## Crystals with the zinc-blende structure screened for band gap

The question is which of 10 crystals with the zinc-blende structure has a band gap of 2.906 eV, within 0.040 eV. I calculated the band gap for one candidate at a time, with PBE0@PBE in GPAW 26.7.0. Before these calculations, the structures were relaxed with PBEsol.

The candidates and their known mean atomic mass:

| candidate | mean atomic mass (u) |
|---|---|
| SiGe | 50.36 |
| GaP | 50.35 |
| GeC | 42.32 |
| AlSb | 74.37 |
| BN | 12.41 |
| ZnO | 40.69 |
| BAs | 42.87 |
| SnC | 65.36 |
| BP | 20.89 |
| CdTe | 120.00 |

The choice was guided by earlier results for crystals with the zinc-blende structure. In those, a higher mean atomic mass mostly came with a smaller band gap. ZnO came first. Its band gap is 3.207 eV. That is too high. So the next candidate has a higher mean atomic mass: GaP, at 50.35 u. It gives 2.902 eV. This is the one. The search among the crystals stops here.